The task is to find, among 9 elemental crystals, one whose electron mean free path at 300 K equals 19.1 nm within 1.0 nm. Calculations with r2SCAN in the unnamed plane-wave code are done one candidate at a time.

Each candidate's density of states at the Fermi level is available from earlier calculations. These values appear in the table that follows.

| candidate | DOS at the Fermi level (states/eV per atom) |
|---|---|
| W (bcc) | 0.35 |
| Mo (bcc) | 0.54 |
| Cu (P6_3/mmc) | 0.29 |
| Pt (fcc) | 1.94 |
| Pd (fcc) | 2.32 |
| Au (P6_3/mmc) | 0.28 |
| Ir (fcc) | 0.90 |
| Cu (fcc) | 0.29 |
| Ta (bcc) | 1.21 |

The choice is guided by a trend. For elemental crystals, those with a higher density of states at the Fermi level mostly show a shorter electron mean free path at 300 K.

1. We begin with Ta. The result is 3.3 nm.
2. The result lies below the target. We therefore turn to a crystal with a lower density of states at the Fermi level: W, at 0.35 states/eV per atom. Its value is 19.3 nm.

With this result the target is met. The search ends here.